**Adjustment of pressure to obtain a given density in Pt (fcc)**

The search described here concerns the pressure at which the density of Pt (fcc) attains 21.889 g/cm³, allowing a deviation of 0.040 g/cm³. It relies on calculations with EAM, run in LAMMPS. The set of permitted settings comprises 0, 2.5, 5 and 10 GPa and nothing beyond these.

A first calculation is carried out at 0 GPa and returns 21.512 g/cm³. The result so far is too low. The relation that pressure raises the density determines the side on which the search continues, and the calculation at 2.5 GPa yields 21.698 g/cm³. According to a linear estimate from the last two runs, the target lies at about 5.1 GPa. The calculation is carried out at 5 GPa, the nearest available setting, and produces 21.878 g/cm³. This result meets the target of 21.889 g/cm³: at 5 GPa, the value is 21.878 g/cm³. The search required three runs in total.